# Searching films that contain aluminium for a given electron affinity

This search runs through 9 films that contain aluminium one by one. It stops at an electron affinity of 4.76 eV, within 0.05 eV. All calculations use WC in GPAW. The geometries are PBE-relaxed.

Earlier calculations give the band gap of each candidate:

| candidate | crystal structure | film | band gap (eV) |
|---|---|---|---|
| Al6As5P(10-10) | P31m | 12.0 Å | 1.6 |
| AlBPN(11-20) | P3m1 | 9.5 Å | 1.6 |
| Al3SbAs2(11-20) | P3m1 | 8.3 Å | 0.9 |
| AlGaO3(100) | C2/m | 17.7 Å | 2.9 |
| GaAlN2(11-20) | R3m | 6.3 Å | 2.0 |
| AlGaInP3(11-20) | P3m1 | 6.0 Å | 0.6 |
| NbAlO4(001) | C2/m | 18.7 Å | 3.0 |
| Al3AsP2(010) | Imm2 | 11.8 Å | 1.0 |
| LiAlO2(001) | P4_12_12 | 9.4 Å | 3.8 |

The choice is guided by earlier results for films that contain aluminium. There, a larger band gap usually means a smaller electron affinity. AlBPN(11-20) is calculated first. It gives 3.50 eV. Too low. Al3SbAs2(11-20), with a smaller band gap of 0.9 eV, comes next. It yields 4.08 eV. This undershoots. The search turns to AlGaInP3(11-20), whose band gap is smaller at 0.6 eV. The result is 4.89 eV. The target of 4.76 eV was not reached. The results point to a band gap between 0.6 eV and 0.9 eV for the wanted crystal. This follows from the rule that guided the search. No untried candidate has a band gap in that window. The best result was 4.89 eV, for AlGaInP3(11-20).